## Searching among crystals that contain nitrogen for a target mean nearest-neighbour distance

The question in this part is which of 13 crystals that contain nitrogen has a mean nearest-neighbour distance of 2.3159 Å, within 0.0200 Å, where the mean nearest-neighbour distance is calculated for one candidate at a time with rev-vdW-DF2 in VASP.

The mean atomic mass of every candidate is already known and is listed in the table below.

```
candidate	mean atomic mass (u)
Sc2B3N5 (Fmm2)	19.2
AlBN2 (Pmmn)	16.5
P4IN (P3m1)	44.1
ScGa3B2N6 (P3m1)	30.0
Sc2AlB3N6 (P3m1)	19.4
AlGa2BN4 (P-6m2)	29.2
Al2B4SbN5 (Amm2)	24.1
Al2Ga2AsN3 (P3m1)	38.8
ScB2N3 (P-6m2)	18.1
Al2PN (P-6m2)	24.7
Mn2CN2O2 (C2/m)	26.0
ScBN2 (P-62m)	20.9
AlBN2 (C2/m)	16.5
```

Previous results for crystals that contain nitrogen reveal a tendency for a higher mean atomic mass to accompany a larger mean nearest-neighbour distance, and the candidates were chosen with this in mind. The search begins with Al2PN, for which the calculation gives 2.1128 Å. The value is below the target, so the search moves to a candidate with a higher mean atomic mass. This is ScGa3B2N6, whose mean atomic mass is 30.0 u, and it gives 1.8237 Å. Contrary to the rule of thumb, the result for ScGa3B2N6 went away from the target, showing that the mean atomic mass is not all that counts, and so the search carries on. Because the last result is too low, P4IN was taken next, as its mean atomic mass of 44.1 u is higher, and the calculation gives 2.3042 Å. This value is sufficiently close to the target, so this crystal is the one the search was aiming for.